At which biaxial strain in the (100) plane does the density of Zr2TiTaSe8 (C2/m) reach 6.58 g/cm³, within 0.01 g/cm³? Calculations with PBE+D3(BJ) in VASP 6.6.1 answer the question. Calculations are available only at -1.5, -0.75, 0, +0.75 and +1.5 %.

The search begins at 0 %, which gives 6.42 g/cm³.

So far the value is too low. It is known that stretching a crystal usually lowers its density, and this points to -0.75 % as the next setting. The calculation there gives 6.50 g/cm³.

Drawing a straight line through the last two results puts the target near -1.50 %. The run is made at -1.5 %, the nearest available setting, and gives 6.58 g/cm³.

That is close enough to the target of 6.58 g/cm³, and the search stops here.

The runs are listed here in the order in which they were made.

| strain (%) | density (g/cm³) |
|---|---|
| 0 | 6.42 |
| -0.75 | 6.50 |
| -1.5 | 6.58 |